# Finding the biaxial strain in the (0001) plane that gives Ge2Sb2Te5 (P-3m1) a prescribed mean nearest-neighbour distance

At what biaxial strain in the (0001) plane does the mean nearest-neighbour distance of Ge2Sb2Te5 (P-3m1) come to 3.0331 Å? A result within 0.0010 Å is accepted, and each run is made with rVV10 in the unnamed plane-wave code. The settings at which a calculation may be performed are restricted to -2.4, -1.6, -0.8 and 0 %.

A first run is made at 0 %, and a value of 3.0433 Å is obtained. The next setting is fixed by the observation that stretching a crystal usually moves its atoms apart. As the present value is too high, the run is made at −1.6 %. It gives 3.0236 Å. Drawing a straight line through the two most recent results places the target at about −0.83 %. The calculation is carried out at −0.8 %, the setting closest to this, giving 3.0330 Å. Since this lies within the tolerance, no further run is needed.